## Finding the biaxial strain in the (100) plane that gives HfPtS4 (P2/m) the mean nearest-neighbour distance we want

Which biaxial strain in the (100) plane gives HfPtS4 (P2/m) a mean nearest-neighbour distance of 2.446 Å, to within 0.001 Å? We find out by calculating with PBE+D3(BJ) in VASP. We can only run calculations at -1, 0, +1 and +2 %, so those are the settings we have to work with.

At 0 %, our first calculation gives 2.441 Å. Right now we are too low. Here the physics helps: stretching a crystal usually moves its atoms apart. That points us to +1 %, which gives 2.446 Å. Close enough: the result sits within the tolerance, so the search ends here.